This entry searches 10 crystals of four elements for an elastic constant C33 of 264 GPa, within 10 GPa. Each candidate is calculated in turn with PBEsol in VASP 6.6.1.

Earlier calculations provide these values of the mean nearest-neighbour distance:

| candidate | mean nearest-neighbour distance (Å) |
|---|---|
| Sr2InSbO6 (P4/mmm) | 2.1497 |
| BaCuSF (P4/nmm) | 2.4904 |
| Mg2ZnCdO4 (R-3m) | 2.1493 |
| Al4GaSb2As3 (I-4m2) | 2.5251 |
| Ca2MgP2O8 (R-3m) | 1.6883 |
| Zn2Al3GaO8 (R-3m) | 1.9297 |
| ScAl2InN4 (P4/mmm) | 2.1438 |
| Al2Ga2InAs5 (I-4m2) | 2.4776 |
| YScAl2O6 (P4/mmm) | 1.9661 |
| GaCdAsSe (R3m) | 2.4958 |

Among crystals of four elements, those with a larger mean nearest-neighbour distance mostly have a lower elastic constant C33. The search uses this as a guide.

GaCdAsSe is calculated first. It gives 120 GPa.

This is too low. A crystal with a smaller mean nearest-neighbour distance is next: Sr2InSbO6, with 2.1497 Å. It gives 261 GPa.

The crystal meets the target. No further candidates are needed.